Screening crystals of space group Pmmm for a target longitudinal speed of sound

This search looks among 9 crystals of space group Pmmm for a longitudinal speed of sound of 4.31 km/s within 0.04 km/s. Candidates are taken one by one, and each is calculated with EAM in LAMMPS.

For all candidates, the mean atomic mass is known in advance:

| candidate | mean atomic mass (u) |
|---|---|
| FeCoNi2Pt4 | 127 |
| Fe6Co5Pt | 69 |
| CuPd3 | 96 |
| Fe3Ni8Au | 70 |
| Fe2CoAg | 70 |
| PdPt3 | 173 |
| FeCoNi2 | 58 |
| Fe3Pd4Pt | 99 |
| Ni2PdPt | 105 |

Earlier results for crystals of space group Pmmm show that those with a higher mean atomic mass mostly have a lower longitudinal speed of sound, and we use this to guide the choice.

1. Starting with FeCoNi2, we obtain 5.36 km/s.
2. The result is too high. Going to a higher mean atomic mass leads us to FeCoNi2Pt4 (mean atomic mass 127 u), with a result of 4.23 km/s.
3. The value is too low. Ni2PdPt, whose mean atomic mass is lower at 105 u, comes next and gives 4.47 km/s.

The outcome of this search is negative. Based on the results in hand and on the rule that steered the choice of candidates, we expected the right crystal to have a mean atomic mass somewhere between 105 u and 127 u. The remaining candidates all lie outside that range, so no further run was set up. Of the crystals computed, FeCoNi2Pt4 gave the nearest value, 4.23 km/s.